## Finding a crystal with a chosen minimum direct gap among crystals of space group I4mm

Question: which of 15 crystals of space group I4mm has a minimum direct gap of 1.638 eV, within 0.100 eV? The minimum direct gap is calculated one candidate at a time with PBE in VASP 6.6.1.

Each candidate's formation energy is already known from earlier calculations, as listed below.

| candidate | formation energy (eV/atom) |
|---|---|
| YInBN3 | 0.071 |
| SnPb4SeS4 | -0.512 |
| Pb5Te3SeS | -0.437 |
| Sr2CaZr2O7 | -3.173 |
| BaTi2SnO6 | -2.716 |
| SrCaTiO4 | -3.062 |
| ZnPb4Se4S | -0.486 |
| Ge5Te2SeS2 | -0.113 |
| TaNbO5 | -2.675 |
| HfWO5 | -2.619 |
| HfTiPb2O6 | -2.443 |
| SrScGaO4 | -2.505 |
| YScPdO4 | -2.469 |
| LuScAlN3 | -1.500 |
| YGaPbO4 | -2.115 |

Earlier results for crystals of space group I4mm show that those with a higher formation energy mostly have a smaller minimum direct gap. This guides the choice of the next candidate.

Run 1, SrScGaO4: 3.431 eV.

To bring the value down, SnPb4SeS4 is chosen for its higher formation energy (-0.512 eV/atom). Result: 0.384 eV.

Linear estimate: target near formation energy -1.332 eV/atom. LuScAlN3, at -1.500 eV/atom, is closest among those left and gives 0.547 eV.

Too low. HfTiPb2O6, whose formation energy is -2.443 eV/atom, is lower in formation energy and gives 2.773 eV.

Drawing a straight line through the last two results gives about -1.962 eV/atom for the formation energy. Of those left, YGaPbO4 (-2.115 eV/atom) is nearest: 1.595 eV.

This crystal is the one that was looked for, and the search ends.